Adjusting share of Sr replaced by Ba to reach a target density in SrO (rock salt)

This search finds the share of Sr replaced by Ba that brings the density of SrO (rock salt) to 5.533 g/cm³, with a tolerance of 0.050 g/cm³. All runs were done with LDA in Quantum ESPRESSO 7.5. For this question, the choice is limited to 0, 25, 50, 75 and 100 %, since those are the only settings at which runs are possible.

We start at 50 %. This gives 5.776 g/cm³. Since the value is too high and one run says nothing about direction, we add a run at 75 %, which yields 6.019 g/cm³. A linear estimate from the last two runs puts the target near 25 %. We run at 25 %, the closest available setting, and get 5.533 g/cm³. That meets the target within the tolerance, which ends the search after three runs.